Selecting from crystals that contain magnesium by mean nearest-neighbour distance

Target: a mean nearest-neighbour distance of 2.309 Å, within 0.030 Å, among 11 crystals that contain magnesium. Candidates are computed one by one using PBE+U in VASP 6.6.1.

The mean atomic mass is already known for all candidates:

```json
[
  {"candidate": "MgMnTe2 (P-4m2)", "mean atomic mass (u)": 84},
  {"candidate": "MgF2 (rutile)", "mean atomic mass (u)": 21},
  {"candidate": "Mg2TeS (P-4m2)", "mean atomic mass (u)": 52},
  {"candidate": "MgSe (zinc blende)", "mean atomic mass (u)": 52},
  {"candidate": "CsMgF3 (cubic perovskite)", "mean atomic mass (u)": 43},
  {"candidate": "MgZnCdSnO4 (Pmmm)", "mean atomic mass (u)": 48},
  {"candidate": "MgZnO2 (P3m1)", "mean atomic mass (u)": 30},
  {"candidate": "MgGeP2 (I-42d)", "mean atomic mass (u)": 40},
  {"candidate": "MgZn2O3 (P3m1)", "mean atomic mass (u)": 34},
  {"candidate": "Mg2SiSnO6 (R3)", "mean atomic mass (u)": 29},
  {"candidate": "MgB2 (P6/mmm)", "mean atomic mass (u)": 15}
]
```

The choice is guided by earlier results for crystals that contain magnesium: where the mean atomic mass is higher, the mean nearest-neighbour distance is mostly larger. First up is Mg2SiSnO6: 1.898 Å. Since the value is too low, we pick Mg2TeS with its higher mean atomic mass (52 u) and obtain 2.582 Å. The last two results, joined by a straight line, suggest a mean atomic mass of roughly 43 u. The remaining candidate nearest to it, CsMgF3 at 43 u, yields 2.300 Å. The result is within tolerance, so this is the crystal sought, and the search ends after three runs.